At which strain along [1-100] under uniaxial stress does the minimum direct gap of HfSe2 (CdI2 type) come to 1.342 eV, within 0.010 eV? This question is answered here with HLE17 calculations in VASP. The geometries were not relaxed as part of these calculations, but had been relaxed beforehand with HSE06+D3. Only the settings 0, +1.5, +3 and +4.5 % were available for the runs.

A first run was made at 0 % and gave 1.605 eV. Run one used an end setting and came out too high. That leaves settings on one side only. Next is +1.5 %, which gives 1.521 eV. The last two runs give a straight line that meets the target at roughly +4.7 %, and the run at the closest available setting, +4.5 %, gives 1.348 eV. Since this result lies within the tolerance, the search was complete after three runs.